# ZnS (zinc blende): mean nearest-neighbour distance against biaxial strain in the (001) plane

Which biaxial strain in the (001) plane brings the mean nearest-neighbour distance of ZnS (zinc blende) to 2.2923 Å? We accept results within 0.0010 Å. Each run is done with Quantum ESPRESSO at the LDA level. The list of possible settings is fixed: -1.5, 0, +1.5 and +3 %. Runs at other settings are not possible.

Starting point: −1.5 %. This gives 2.2837 Å.

So far the result is too low. From physics, stretching a crystal usually moves its atoms apart. The next setting is chosen on the side this points to. +1.5 % gives 2.3012 Å.

The last two runs suggest, by a straight line, a setting of about 0.0 %. The closest we can use is 0 %. It gives 2.2923 Å.

This value is close enough to the target of 2.2923 Å. The search took three runs.